### A crystal with a chosen effective hole mass among crystals that contain cadmium

One candidate at a time, PBE+D3(BJ) calculations in the unnamed code give the effective hole mass of 14 crystals that contain cadmium, until one reaches 0.76 mₑ within 0.05 mₑ. For each candidate, the band gap is already known from previous calculations:

```
candidate     structure  band gap (eV)
ZnCdSn2O4        P4/nmm          1.013
ZnCd3Se4          I-42m          0.689
CdMoTeO6        P-42_1m          3.088
CdSe5            Pmn2_1          0.430
CdSnO2             P4mm          0.583
ZnCdSn2O6            R3          1.224
CdHgH3F            Amm2          1.234
CdPbI4             R-3m          1.896
MgCdCl4            C2/m          3.922
ZnCd3Br2Cl6        P3m1          2.868
CdHgCl4            C2/m          2.332
Zr2CdHgP3Cl3         Cm          0.456
CaCdBr4            P2/m          3.018
MgCdH4O4           C2/m          2.473
```

The choice of candidate follows a pattern seen earlier for crystals that contain cadmium. Where the band gap is larger, the effective hole mass is mostly larger as well.

The first candidate is ZnCdSn2O6, with an effective hole mass of 2.65 mₑ.

This is too high, so a crystal with a smaller band gap is next: CdSe5, with 0.430 eV. It gives 0.76 mₑ.

Its value matches the target of 0.76 mₑ within the tolerance, so this is the crystal the search looked for.